**Finding a desired band gap among crystals that contain sodium**

We look among 10 crystals that contain sodium for one with a band gap of 0.9 eV, within 0.1 eV. The band gap is calculated for one candidate at a time, with PBE in GPAW 26.7.0.

The table lists the volume per atom of each candidate, taken from earlier calculations.

| candidate | structure | volume per atom (Å³) |
|---|---|---|
| NaAlS2 | P3m1 | 23.8 |
| NaLi4Ag3S4 | P-43m | 18.5 |
| NaSr3SbO6 | R-3c | 15.0 |
| NaBiCl2F2 | P4mm | 18.3 |
| KNaBr2F8 | I422 | 17.2 |
| KNaTa2O6 | P4/mmm | 12.9 |
| Na2LiGa3Se3S3 | P31c | 20.0 |
| NaTl | Cmmm | 28.8 |
| K3NaH4 | Pm-3m | 20.8 |
| Na2LiSbI6 | P4/m | 39.9 |

This trend holds for crystals that contain sodium in earlier results: a larger volume per atom mostly means a smaller band gap. It guides the next choice.

1. A first calculation, for NaLi4Ag3S4, gives 1.1 eV.
2. Too high, so a crystal with a larger volume per atom is tried: Na2LiGa3Se3S3, at 20.0 Å³, which gives 1.0 eV.

It meets the target within the tolerance. The search ends after two runs.